The goal is the strain along [001] under uniaxial stress that brings the transverse strain of BaSnO3 (cubic perovskite) to 0.254 %, with a tolerance of 0.020 %. The runs use r2SCAN in VASP. The available runs cover -1, -0.5, +0.5 and +1 % and no other settings.

Starting at +1 %, the calculation gives -0.231 %. The current result is too low, and a crystal that is stretched in one direction usually shrinks across it. The next run therefore uses -0.5 % and yields 0.119 %.

The last two runs, joined by a straight line, point to roughly -1.08 %. At -1 %, the nearest available setting, the result is 0.241 %. The result matches the target of 0.254 % within the tolerance, and the search stops after three runs.